A band gap of 0.306 eV, within 0.060 eV, is sought among 11 crystals that contain indium. The band gap of each candidate is obtained separately from an LDA calculation in Quantum ESPRESSO. Atomic positions and cells were taken from a prior relaxation with r2SCAN.

The mean atomic mass of every candidate is already known and is listed below.

| candidate | structure | mean atomic mass (u) |
|---|---|---|
| ScIn3O6 | Cm | 49 |
| ZnIn2GeO6 | P4/mmm | 46 |
| AlInP2 | P-4m2 | 51 |
| In2AsN | P-4m2 | 80 |
| In6AsP5 | Cm | 77 |
| LaSc4InN6 | C2/m | 43 |
| InN | wurtzite | 64 |
| InAg2 | P6_3/mmc | 110 |
| Y5InN6 | P2/m | 54 |
| InCuAg2 | P3m1 | 99 |
| YSc6InN8 | C2/m | 37 |

Earlier results for crystals that contain indium point to a tendency for the band gap to be smaller when the mean atomic mass is higher, and the search makes use of this.

The search opens with ZnIn2GeO6, for which the result is 0.000 eV. As the result is too low, the search moves to a lower mean atomic mass and takes YSc6InN8 (37 u), which comes out at 0.331 eV. With this the result falls inside the tolerance, which identifies the crystal that was looked for.